# Matching a set band gap for AlN (wurtzite) by varying the thickness of a film with (10-10) faces

Runs with PBEsol in the unnamed code are used to determine the thickness of a film with (10-10) faces at which AlN (wurtzite) has a band gap of 2.788 eV, within 0.010 eV. Runs can be carried out at 8.1, 10.8, 13.5 and 16.2 Å, and nowhere in between.

The first run, at 10.8 Å, gives 2.691 eV. As the result is too low and the direction is not yet known, a further run is made at 13.5 Å. This gives 2.748 eV. Still short of the target, though in the right direction. Going further, to 16.2 Å, gives 2.783 eV. That is close enough to the target of 2.788 eV, and the search stops after three runs.

Each calculation mentioned above appears in the following table, ordered as it was run.

```
thickness (Å)  band gap (eV)
10.8                   2.691
13.5                   2.748
16.2                   2.783
```